Biaxial strain in the (100) plane required for a specified in-plane stress in Co2PtIr (I-4m2)

For Co2PtIr (I-4m2), the biaxial strain in the (100) plane is varied until the in-plane stress equals −1.67 GPa within 0.40 GPa. Each run is a PBEsol calculation in VASP 6.6.1. Runs are available only at the following settings: -1, -0.5, +0.5 and +1 %.

At +1 %, the first result is 3.50 GPa. Status: too high. Because more stretching needs more tensile stress, the search moves to −0.5 %, which yields −1.91 GPa. This satisfies the tolerance, so no further runs are needed. Total: two runs.